The maximum zone-centre phonon frequency without LO shift of ScInN2 (R-3m) depends on the biaxial strain in the (10-10) plane. We look for the biaxial strain in the (10-10) plane that gives 601.57 cm⁻¹, within 2.00 cm⁻¹. For this we run PBEsol calculations in SIESTA. Only a fixed set of settings is available. These are -2, -1, 0, +1 and +2 %.

At 0 %, the first run gives 573.11 cm⁻¹.

The value falls short of the target. A second run is needed to see the trend. At −2 % we get 600.86 cm⁻¹.

This value is close enough to the target. No further runs are needed.